# Finding the biaxial strain in the (010) plane that gives Ge4Sn (R3m) a target mean nearest-neighbour distance

At which biaxial strain in the (010) plane does the mean nearest-neighbour distance of Ge4Sn (R3m) come to 2.561 Å, within 0.002 Å? Calculations with PBE in VASP 6.6.1 answer the question. For this question, the data set offers runs at -1.2, 0, +1.2 and +2.4 % and nowhere else.

We start at 0 % and obtain 2.532 Å. The value so far is too low. Since stretching a crystal usually moves its atoms apart, the search moves to +2.4 %, which gives 2.561 Å. The target, 2.561 Å, is reached within the tolerance, and the search stops.